# Screening crystals that contain carbon for a given Young's modulus

I search 8 crystals that contain carbon for a Young's modulus of 160.31 GPa ± 10.00 GPa, calculating one candidate after another with PET-MAD-S 1.6 in UPET.

The table below lists the volume per atom of every candidate, taken from earlier calculations.

| candidate | structure | volume per atom (Å³) |
|---|---|---|
| Zr3CN2 | P-3m1 | 12.482 |
| AlRuWC | P-6m2 | 12.205 |
| Zr3GeSnC3 | R3m | 17.640 |
| ZrTa4W3C8 | R3m | 11.049 |
| Sc6GaBiC2 | P4/mmm | 18.308 |
| Ti2ZnCdSe2C2 | Pmm2 | 18.491 |
| Ta2GeSnC2 | P3m1 | 17.052 |
| Ge4C | I-4m2 | 17.887 |

I rely on a trend from earlier results for crystals that contain carbon: those whose volume per atom is larger mostly have a Young's modulus that is lower. First, Zr3GeSnC3: 107.90 GPa. Too low. I pick Ta2GeSnC2, with a smaller volume per atom of 17.052 Å³, and get 108.98 GPa. Below the target, so the next candidate should have a smaller volume per atom. Zr3CN2, at 12.482 Å³, gives 361.95 GPa. The search closes without a hit. Aiming at 160.31 GPa, I expected the wanted volume per atom to fall between 12.482 Å³ and 17.052 Å³, following the results so far and the search rule. No candidate left untried falls in that range. My closest result was 108.98 GPa, for Ta2GeSnC2.